Which of the crystals that contain silicon has the wanted density

This search goes through 12 crystals that contain silicon to find one with a density of 9.436 g/cm³ within 0.200 g/cm³. Candidates are calculated one by one using MACE-MPA-0 in MACE 0.3.16. Before starting, here is the mean atomic mass of every candidate, taken as known.

```
candidate           mean atomic mass (u)
Ni6IrRuSi8 (Pm)                       54
Si5Ge5Pb2 (P3m1)                      76
Si6SnPb (P-42m)                       62
Ca2Si (P6_3/mmc)                      36
TiRu6Si3Ge3 (P3m1)                    74
Si3Sn (P-3m1)                         51
Si5Ge2Sn (Pm)                         51
ZrNbSi2O8 (P-4m2)                     31
NbMoSi (P3m1)                         72
Si2GeN4 (I-42d)                       26
PtSi5SnC5 (P3m1)                      43
Ni3PdPt4Si8 (Pm)                      80
```

Within crystals that contain silicon, earlier results link the two properties. Crystals with a higher mean atomic mass mostly have a higher density, and we pick the next candidate with this in mind.

The first candidate is Si3Sn, and its density comes out as 3.523 g/cm³. That is too low, so we move to a crystal with a higher mean atomic mass: Ni3PdPt4Si8, at 80 u. It gives 9.499 g/cm³. That matches the target within the tolerance, and the search ends with this crystal.